# A target Debye temperature among crystals that contain copper

Goal: a Debye temperature of 440.31 K, within 8.00 K, among 10 crystals that contain copper. Method: MACE-MPA-0 in MACE, applied to one candidate after another.

Previous calculations already give one property for each candidate. That property is the volume per atom. The table shows it.

| candidate | structure | volume per atom (Å³) |
|---|---|---|
| Ba2LaInCu2O7 | Pmm2 | 15.4 |
| Co2NiCu | Imm2 | 11.2 |
| ZrCdCu2 | Heusler | 16.6 |
| Al2CuIr | P4/mmm | 13.4 |
| AlGaCu2Te2Se2 | C2 | 25.3 |
| TaAlCu | Cmmm | 15.0 |
| Co2CuRu | P-6m2 | 12.1 |
| Al3CuP2Te2 | P-4m2 | 24.2 |
| NiCuAgSn | P2_1/m | 15.5 |
| Cu2Mo | P6/mmm | 13.0 |

Among crystals that contain copper, a larger volume per atom mostly goes with a lower Debye temperature. Earlier results show this. It guides which candidate to try next.

The search begins with Al2CuIr, which gives 374.16 K.

The result is too low. Co2NiCu has a smaller volume per atom, namely 11.2 Å³. It comes out at 439.82 K.

This crystal is the one sought. The search took two runs.